Which of 10 crystals that contain oxygen has a minimum direct gap of 2.35 eV, within 0.10 eV? I calculate the minimum direct gap with r2SCAN+D3(BJ) in the unnamed code, one candidate at a time. The crystal structures used here had already been relaxed with r2SCAN. The table below gives the mean atomic mass of each candidate, which is known in advance.

| candidate | mean atomic mass (u) |
|---|---|
| LiTaO3 (R3c) | 47 |
| Cs2BiSbO4 (C2) | 83 |
| Na2BiSbO4 (C2) | 55 |
| SrTiO3 (I4/mcm) | 37 |
| Al2O3 (R-3c) | 20 |
| Ag2BiSbO4 (C2) | 76 |
| ZnAlGaO4 (R3m) | 32 |
| ScZnGaO4 (R3m) | 35 |
| InGaZnO4 (R3m) | 45 |
| K2BiSbO4 (C2) | 59 |

For crystals that contain oxygen, earlier results suggest that the minimum direct gap is mostly smaller where the mean atomic mass is higher. I let this guide the search.

For K2BiSbO4, the first crystal I calculate, the result is 2.09 eV.

To bring the value up, I go to a crystal with a lower mean atomic mass: Na2BiSbO4 (55 u). It gives 1.53 eV.

With Na2BiSbO4 the value moved the wrong way, which shows that the mean atomic mass is not the only thing that matters. The search goes on. To bring the value up, I go to a crystal with a lower mean atomic mass: InGaZnO4 (45 u). It gives 1.77 eV.

A linear estimate based on the last two results points to a mean atomic mass of about 21 u. With 20 u, Al2O3 is the closest candidate left. It gives 7.14 eV.

Since the value is too high, I choose a crystal with a higher mean atomic mass, namely SrTiO3 at 37 u. Its result is 2.31 eV.

This is the crystal I was looking for, so the search ends here.